We're searching for the share of Fe replaced by Al that gives Fe2CoNi (P4/mmm) a net spin moment per atom of 0.6 μB, plus or minus 0.1 μB, by running PBE in FLEUR MaX-R8.1 at several settings. One thing to keep in mind: the structures were relaxed beforehand with a different method, PBEsol. Runs exist for 0, 25, 50 and 75 %. Those are the only settings we can pick from.

Starting at 0 %, the result is 2.0 μB. So the opening run was at the edge of the range, and it gave too high a value. There is no room to go further out, which means every remaining candidate is on one side. We take 25 % next and get 1.5 μB.

A straight line through the last two results hits the target at roughly 70 %. The nearest setting to that is 75 %, which gives 0.6 μB. This result is within the tolerance, which ends the search.

The runs from the steps above are collected in the table below, in order.

| share replaced (%) | net moment per atom (μB) |
|---|---|
| 0 | 2.0 |
| 25 | 1.5 |
| 75 | 0.6 |